This search looks for the biaxial strain in the (0001) plane that gives Ca2AsCl (P3m1) a minimum direct gap of 1.790 eV, within 0.010 eV. Each run is a calculation with PBEsol in Quantum ESPRESSO. The calculations could be run only at -1.5, 0, +1.5 and +3 %.

The first run, at 0 %, gives 1.722 eV. So far the value is too low. To learn which way to move, we also run at +3 %. That gives 1.845 eV. Drawing a straight line through the last two results points to about +1.7 %. The closest setting we can use is +1.5 %. It gives 1.793 eV. That counts as a match for 1.790 eV. The search stops after three runs.

All of the calculations described so far appear below. They are listed in the order they were run.

```
strain (%)  minimum direct gap (eV)
0                             1.722
3                             1.845
1.5                           1.793
```